Search over share of Pb replaced by Sn for a target lattice parameter a in ZnCdPb3Se5 (Cm)

The question for this part of the work was at what share of Pb replaced by Sn the lattice parameter a of ZnCdPb3Se5 (Cm) comes to 13.87 Å, within 0.01 Å. We answered it with PET-OMat-S calculations in UPET. The calculations could only be carried out at 0, 33.3, 66.7 and 100 %, so the answer has to be read from these settings.

The search opened with a run at 100 %, which gave 13.71 Å. Since the first result was too low and had come from a setting at the edge of the range, every remaining candidate lay on a single side of it. The search moved to 66.7 %, and this run gave 13.87 Å. This lies within the tolerance, so the search ended here after two runs.